### Data on W (bcc): biaxial strain in the (111) plane and the resulting Drude plasma energy

At which biaxial strain in the (111) plane does the Drude plasma energy of W (bcc) come to 7.32 eV, within 0.02 eV? Calculations with r2SCAN in the unnamed plane-wave code are used to answer this. Calculations are available only at the following settings: -2, -1, 0, +1 and +2 %.

Starting at 0 %, the result is 7.51 eV.

That exceeds the target, but one point alone does not indicate which way to go. A second run at -1 % gives 7.59 eV.

The last two runs, joined by a straight line, point to about +2.4 %. The nearest setting that can be used is +2 %, giving 7.31 eV.

This is within the tolerance, and the search ends after three runs.